MgCdSn2O6 (R3), volume per atom. Want 12.499 Å³, within 0.030 Å³. Will scan biaxial strain in the (0001) plane. MACE-MPA-0 calculations in MACE 0.3.16. The available settings are -2, -1, 0, +1 and +2 %. Nothing in between can be run.

First calculation at −2 % gives 12.222 Å³. −1 % is next, because stretching a crystal usually gives it more volume and the value so far is too low. It gives 12.363 Å³. A line through the last two points hits the target near 0.0 %. Closest option is 0 %. Got 12.509 Å³. The result is within the tolerance. The search is finished after three runs.